**Search over share of Si replaced by Sn for a target lattice parameter b of Si3Ge3N8 (Pm)**

At which share of Si replaced by Sn does the lattice parameter b of Si3Ge3N8 (Pm) reach 3.0310 Å, within 0.0200 Å? PET-MAD-S 1.6 calculations in UPET answer this. Only 0, 33.3, 66.7 and 100 % are available as settings for the runs.

The first run, at 100 %, gives 3.2526 Å. The first run used an end setting of the range and its result was too high, so only settings on one side remain. The next is 66.7 %, which gives 3.1512 Å. A straight line through the last two results points to roughly 27 %. We take 33.3 %, the nearest setting available, and get 3.0714 Å. The step was in the right direction but fell short. Continuing to 0 % gives 2.9866 Å. The search ends without a match. 0 % and 33.3 % are adjacent settings whose results bracket 3.0310 Å, but neither is within the tolerance. Closest: 33.3 %, giving 3.0714 Å. A straight line between the two reaches the target near 17 %.

For reference, the following table collects the runs described above in the order in which they were made.

| share replaced (%) | b (Å) |
|---|---|
| 100 | 3.2526 |
| 66.7 | 3.1512 |
| 33.3 | 3.0714 |
| 0 | 2.9866 |